### Finding the biaxial strain in the (001) plane at which MgAlMo4 (C2/m) reaches a target in-plane stress

The question here is the biaxial strain in the (001) plane at which the in-plane stress of MgAlMo4 (C2/m) comes to 5.3 GPa, within 0.6 GPa. It is answered by calculations with PBEsol in CP2K. Calculations can be done at -2.4, -1.2, +1.2 and +2.4 % and at no other setting.

Starting at -2.4 %, the result is -6.2 GPa. It is known that more stretching needs more tensile stress. With the current value too low, the search continues at -1.2 %, which yields -3.0 GPa. A straight line through the last two runs reaches the target at about +1.9 %. The nearest setting available is +2.4 %, which gives 5.5 GPa. That meets the target: at +2.4 % the value is 5.5 GPa, after three runs.